Task: which of 14 crystals that contain phosphorus has a density of 6.5 g/cm³, within 0.3 g/cm³? We calculate the density with PBE in VASP, one candidate at a time. The table below lists the known mean atomic mass of each candidate.

| candidate | structure | mean atomic mass (u) |
|---|---|---|
| Y2In3BP6 | Cm | 60 |
| BeIn2P2S | P-6m2 | 55 |
| Pt2P | P4/nmm | 140 |
| K4Ag2AsP | Amm2 | 60 |
| In2PN | P4/mmm | 69 |
| Al3InP4 | Amm2 | 40 |
| Al2PN | P3m1 | 25 |
| LuCuPF | R3m | 72 |
| AlB2SbP2 | P3m1 | 39 |
| CsAu3PCl | P3m1 | 132 |
| GaSb2AsP2 | Imm2 | 75 |
| ZrHfCoP | P2_1/m | 90 |
| Ga4SbAsP2 | Pmm2 | 67 |
| KMnP | P4/nmm | 42 |

This rule holds for crystals that contain phosphorus in earlier results: if the mean atomic mass is higher, the density is mostly higher too. It guides the search. The search begins with LuCuPF, which gives 7.6 g/cm³. This is too high. So we pick a crystal with a lower mean atomic mass: Y2In3BP6, with 60 u. It gives 4.1 g/cm³. The result is too low. Next comes a crystal with a higher mean atomic mass. We take In2PN (69 u) and get 6.5 g/cm³. In2PN meets the target with 6.5 g/cm³. We needed three runs in total.